Matching a target band gap among sheets that contain hafnium

The aim is to find, among 12 sheets that contain hafnium, one with a band gap of 1.29 eV, give or take 0.10 eV. Candidates are calculated one by one with optB88-vdW in CP2K. For every candidate, earlier calculations provide the mean nearest-neighbour distance, listed below.

| candidate | form | mean nearest-neighbour distance (Å) |
|---|---|---|
| Hf3Te2Se3S | single layer | 2.6818 |
| HfTiS4 | single layer | 2.4676 |
| HfSnO3 | single layer | 2.0992 |
| HfSiTe | single layer | 2.7833 |
| ZrHfSnSe6 | single layer | 2.6742 |
| HfS2 | 4 layers | 2.5489 |
| HfTiTe4 | single layer | 2.8345 |
| ZrHfSnSe2S4 | single layer | 2.5640 |
| ZrHfTe2Se2 | single layer | 2.7622 |
| Hf3Se5S | single layer | 2.6241 |
| Hf2GeSnO6 | single layer | 2.0654 |
| HfSnTe4 | single layer | 2.9241 |

Previous results for sheets that contain hafnium point to a simple pattern. Where the mean nearest-neighbour distance is larger, the band gap is mostly smaller, and the search follows that. First up is Hf2GeSnO6, which gives 3.53 eV. Above target. Next is HfS2, chosen for its larger mean nearest-neighbour distance (2.5489 Å), and it gives 1.26 eV. This crystal meets the target, so the search is done.